Which of 9 elemental crystals has a Fermi velocity of 12.61 ×10⁵ m/s, within 0.40 ×10⁵ m/s? The Fermi velocity is calculated for one candidate at a time, with SG4 in VASP. The mean nearest-neighbour distance of every candidate is known from earlier calculations. Here they are.

<table>
<tr><th>candidate</th><th>structure</th><th>mean nearest-neighbour distance (Å)</th></tr>
<tr><td>Pd</td><td>hcp</td><td>2.72</td></tr>
<tr><td>Sn</td><td>I4_1/amd</td><td>3.01</td></tr>
<tr><td>Pd</td><td>fcc</td><td>2.74</td></tr>
<tr><td>Au</td><td>hcp</td><td>2.86</td></tr>
<tr><td>Mo</td><td>bcc</td><td>2.71</td></tr>
<tr><td>Ti</td><td>P6/mmm</td><td>2.67</td></tr>
<tr><td>Ti</td><td>hcp</td><td>2.84</td></tr>
<tr><td>Pd</td><td>R-3m</td><td>2.73</td></tr>
<tr><td>Pt</td><td>Cmcm</td><td>2.72</td></tr>
</table>

A rule from earlier results applies to elemental crystals. Those with a larger mean nearest-neighbour distance mostly have a higher Fermi velocity. So the mean nearest-neighbour distance guides the choice.

1. We start with Ti (P6/mmm). The result is 2.30 ×10⁵ m/s.
2. The value is below the target. Next is Au, with a larger mean nearest-neighbour distance of 2.86 Å. It gives 12.83 ×10⁵ m/s.

This is within the tolerance. It is the crystal we were looking for.